Selecting single layers by their electron affinity

We looked for an electron affinity of 3.163 eV, within 0.100 eV, among 11 single layers. One candidate at a time was calculated with HSE06 in the unnamed plane-wave code. The geometries come from an earlier relaxation with PBE.

The following table reports, for each candidate, the band gap obtained in earlier calculations.

| candidate | band gap (eV) |
|---|---|
| ZnSn2O3 | 3.0 |
| MgMnZn2Cl8 | 4.9 |
| Zr2TiSe6 | 0.9 |
| GaAl3N4 | 3.9 |
| SnSeS | 1.6 |
| SnBi2Te4 | 1.1 |
| ZrSeS | 1.3 |
| MgZnCl4 | 6.0 |
| PtSe2 | 2.0 |
| MnZnCl4 | 4.6 |
| MnBr2 | 4.2 |

The search is guided by a trend seen in earlier results for single layers. In these, a larger band gap is mostly accompanied by a smaller electron affinity.

SnSeS was calculated first and gave an electron affinity of 5.197 eV.

Since the value was above the target, we chose a crystal with a larger band gap. The choice was MnZnCl4, at 4.6 eV, which gave 3.333 eV.

From the last two results, a linear estimate puts the target at a band gap of roughly 4.9 eV. Among those left, MgMnZn2Cl8 is nearest with 4.9 eV. It yielded 3.102 eV.

It is therefore the crystal that was looked for. The search required three runs.